In search of the right biaxial strain in the (001) plane: the density of LaSb2 (Cmcm)

At which biaxial strain in the (001) plane does the density of LaSb2 (Cmcm) reach 7.39 g/cm³, within 0.01 g/cm³? Calculations with PBEsol in GPAW 26.7.0 are used to answer this question. Calculations are available only at the following settings: -1, -0.5, 0, +0.5 and +1 %.

The search begins at 0 %, where the result is 7.46 g/cm³.

It is well established that stretching a crystal usually lowers its density. As the current result was too high, the setting +0.5 % was the sensible next choice, and it returned 7.42 g/cm³.

A linear estimate from the two most recent results points to roughly +0.88 %. The closest setting that can be used is +1 %, and it yields 7.38 g/cm³.

With this result inside the tolerance, the search is complete after three runs.